At which strain along the line at right angles to a shortest lattice vector under uniaxial stress does the maximum atomic spin moment of CoMoSe2S2 (single layer) equal 0.89 μB, within 0.01 μB? The question is answered by PBE calculations in CP2K 2026.2. Calculations can be carried out only at the following settings: -3, -1.5, 0, +1.5 and +3 %.

The first run, at 0 %, gives 0.87 μB.

The result falls short of the target, but one run does not indicate the direction of change. A second run at +1.5 % gives 0.89 μB. As this is within the tolerance of the target value, no further runs were made. The search required two runs.